This search uses PBE in VASP 6.6.1 to find the pressure at which LiO (P6_3/mmc) reaches a minimum direct gap of 2.080 eV within 0.004 eV. Only a fixed set of settings is available for the runs, namely 0, 1.5, 3, 4.5 and 6 GPa.

At 0 GPa, the starting point, the calculation yields 2.053 eV.
We started at the edge of the range of settings. That result was too low, which left only the settings on one side as candidates. Of these, 1.5 GPa came next, with a result of 2.079 eV.
The value is within the tolerance, which completes the search after two runs.